The task is to find the biaxial strain in the (001) plane that brings the mean nearest-neighbour distance of YNiSb (half-Heusler) to 2.75 Å, within 0.01 Å. Each run uses PET-OMAD-S in UPET. Only the settings 0, +1.2, +2.4 and +3.6 % are available for this search.

The search begins at +1.2 %, which yields 2.73 Å. The current value is too low. It is known that stretching a crystal usually moves its atoms apart. This points the search to +3.6 %, and the run there gives 2.77 Å.

A linear estimate from the last two runs puts the target near +2.4 %. The run at +2.4 %, the closest setting available, gives 2.75 Å. This meets the target of 2.75 Å within the tolerance, so no further run follows.